**A target gap between filled and empty levels among nitrogen-doped crystals**

Which of 11 nitrogen-doped crystals has a gap between filled and empty levels of 0.48 eV, within 0.03 eV? We calculate the gap between filled and empty levels for one candidate at a time with PBE in the unnamed code. The change in volume per atom of every candidate is known from earlier calculations. The table lists them.

| candidate | crystal structure | defect | change in volume (%) |
|---|---|---|---|
| Ag2O | Pn-3m | N-doped, cell of 24 atoms | −1.2 |
| Al4SbAs2P | P-42m | N-doped, cell of 64 atoms | −2.0 |
| Al2P3H3O9 | P6_3/m | N-doped, cell of 34 atoms | 0.4 |
| Ag2S | Cmcm | N-doped, cell of 24 atoms | −3.6 |
| Mg3Zn2O5 | R-3m | N-doped, cell of 40 atoms | 0.4 |
| La2O3 | P6/mmm | N-doped, cell of 30 atoms | 0.8 |
| Cu2O | Pn-3m | N-doped, cell of 24 atoms | −0.5 |
| NbAlO4 | C2/m | N-doped, cell of 48 atoms | 0.4 |
| Al2S3 | Cc | N-doped, cell of 30 atoms | −1.4 |
| PbTiO3 | Cmm2 | N-doped, −2.4% biaxial strain in the (110) plane, cell of 40 atoms | 0.2 |
| Ga7Sb3As4 | R3 | N-doped, cell of 28 atoms | −4.8 |

For nitrogen-doped crystals, earlier results show that a larger change in volume per atom mostly goes with a larger gap between filled and empty levels. This guides the choice.

First comes N-doped Al4SbAs2P, with a result of 0.42 eV. The value is too low. Next comes N-doped Al2S3, whose change in volume per atom is larger, at −1.4 %. It gives 0.34 eV. With N-doped Al2S3, the value moved away from the target. So the change in volume per atom does not settle the result by itself. We keep searching. Since the value is too low, the next candidate has a larger change in volume per atom. That is N-doped Ag2O, with −1.2 %. Its result is 0.00 eV. The result for N-doped Ag2O moved away from the target, against the rule of thumb. So change in volume per atom is not all that counts. The search goes on. Since the value is too low, the next candidate has a larger change in volume per atom. That is N-doped La2O3, with 0.8 %. Its result is 0.47 eV. So this crystal is the one. The search took four runs.